Among 11 crystals that contain manganese I want to find one with a formation energy of -1.437 eV/atom, within 0.060 eV/atom. The formation energy is computed with PBEsol in SIESTA for one candidate after another. Earlier calculations give me the mean nearest-neighbour distance for each candidate, as follows.

| candidate | structure | mean nearest-neighbour distance (Å) |
|---|---|---|
| MnCoNiPt | Pmmm | 2.5469 |
| MnCo | P4/mmm | 2.4203 |
| MnFe2Co | Pmmm | 2.4206 |
| MnAg3 | Cmmm | 2.8277 |
| MnMoS3 | P2_1/m | 2.2978 |
| Sr2Mn2SiGe | Pmm2 | 2.7456 |
| MnFeNi | P3m1 | 2.3721 |
| MnFeNiPt | P4mm | 2.5277 |
| MnZnO3 | I4/mcm | 1.9013 |
| Mn3Co3S2O4 | C2/m | 2.0543 |
| MnCoPtRu | P4mm | 2.5422 |

For crystals that contain manganese, I know from earlier results that the formation energy mostly rises with the mean nearest-neighbour distance. Where I need a higher formation energy, I pick a candidate whose mean nearest-neighbour distance is larger.

The first candidate is MnCoPtRu. It gives 0.031 eV/atom. Too high, then. I move to MnZnO3, whose mean nearest-neighbour distance is smaller at 1.9013 Å, and get -1.655 eV/atom. A linear estimate from the last two runs gives a mean nearest-neighbour distance of about 1.9842 Å. The closest candidate still available is Mn3Co3S2O4, at 2.0543 Å, and it comes out at -0.790 eV/atom. Let me sum up where the search stands after three runs. Judging by the results and the rule I followed, the mean nearest-neighbour distance I need lies between 1.9013 Å and 2.0543 Å. No candidate left untried has a mean nearest-neighbour distance in that window. The best I found was -1.655 eV/atom, for MnZnO3.